I looked for the biaxial strain in its plane at which the mean nearest-neighbour distance of GaS (single layer) comes to 2.357 Å, within 0.003 Å, using r2SCAN in GPAW 26.7.0. Runs are possible only at 0, +1.2, +2.4 and +4.8 %.

I started at +4.8 %, which gives 2.395 Å. The value so far is too high. Since stretching a crystal usually moves its atoms apart, the next run was +1.2 %, which gave 2.355 Å.

This meets the target of 2.357 Å within the tolerance, and the search stops after two runs. Between the runs, interpolation gives 2.357 Å at about +1.38 %.